**The minimum direct gap of crystals that contain silicon: locating a target value**

Calculations with HSE06+D3(BJ) in VASP are used to search 11 crystals that contain silicon for one with a minimum direct gap of 4.25 eV, within 0.30 eV. Only one candidate is calculated at a time. All structures used here had been relaxed beforehand, with PBEsol.

For all candidates, the mean atomic mass is known in advance. The values are as follows.

\begin{tabular}{lrr}
\hline
candidate & structure & mean atomic mass (u) \\
\hline
SrSiGePbO6 & Pmmm & 49.2 \\
Si2Bi3PO14 & P1 & 46.9 \\
CaCu2SiTe4 & I-42m & 88.2 \\
Si2GeSnO8 & Pmmm & 31.3 \\
CdCu2SiTe4 & I-42m & 97.2 \\
SiO2 & P3\_121 & 20.0 \\
SiSn & zinc blende & 73.4 \\
Si3N4 & I-43d & 20.0 \\
ZnCu2SiTe4 & I-42m & 91.4 \\
CaGaSiH & P3m1 & 34.7 \\
SiO2 & P3\_221 & 20.0 \\
\hline
\end{tabular}

The selection is guided by earlier results for crystals that contain silicon, in which a higher mean atomic mass mostly accompanies a smaller minimum direct gap.

1. A first calculation is made for Si2Bi3PO14, giving 1.71 eV.
2. As the result is too low, SiO2 (P3_121) is taken next, its mean atomic mass of 20.0 u being lower. The calculation gives 7.99 eV.
3. A straight-line estimate gives a mean atomic mass of approximately 36.0 u for the target. Of the candidates left, CaGaSiH lies nearest, at 34.7 u, and a value of 1.81 eV is found.
4. A straight line through the last two results puts the target at a mean atomic mass of about 28.9 u. Of the remaining candidates, Si2GeSnO8 comes nearest (31.3 u), and it gives 4.27 eV.

This crystal is therefore the one sought, and the search is ended.